This search looks for the biaxial strain in the (0001) plane at which the volume per atom of Bi8Te9 (R-3m) hits 35.051 Å³ to within 0.020 Å³, using PET-MAD-S 1.6+D3(BJ) as implemented in UPET. Runs are possible only at 0, +0.75, +1.5 and +2.25 %.

The first run, at +1.5 %, gives 35.194 Å³. The current result is too high. It helps to recall that stretching a crystal usually gives it more volume. Following that, we moved to +0.75 %, with a result of 35.043 Å³. This is close enough to the target of 35.051 Å³, and the search stops after two runs.